For 15 sheets that contain oxygen, the question is which one has an electron affinity of 4.607 eV within 0.200 eV. Runs use HSE06@PBE with GPAW 26.7.0, one crystal at a time. Structures used here come from an earlier relaxation with PBE+D3(BJ).

Earlier calculations give the band gap of each candidate, listed below.

| candidate | form | band gap (eV) |
|---|---|---|
| LaBiS2O | 2 layers | 1.02 |
| Ta2Mo2O11 | single layer | 4.48 |
| AgSO3F | single layer | 4.08 |
| CdBiClO2 | 2 layers | 4.07 |
| SnO2 | 3 layers | 3.61 |
| Hg3B2O6 | single layer | 5.15 |
| AlClO | single layer | 7.37 |
| ZnWO4 | single layer | 5.47 |
| Li2TeO3 | single layer | 5.29 |
| SI2O6 | 2 layers | 3.16 |
| Hg2GeO4 | 2 layers | 3.70 |
| YIO | 2 layers | 4.63 |
| ZrHfO4 | single layer | 6.43 |
| Bi2S2O | 2 layers | 0.88 |
| BiIO | 3 layers | 2.31 |

In earlier results for sheets that contain oxygen, those whose band gap is larger mostly have a smaller electron affinity. The selection follows this rule, restricted to sheets that contain oxygen.

1. Starting with Hg3B2O6, the calculated electron affinity is 2.705 eV.
2. The next candidate, BiIO, has a smaller band gap of 2.31 eV and gives 4.529 eV.

This crystal is the one sought, and the search ends after two runs.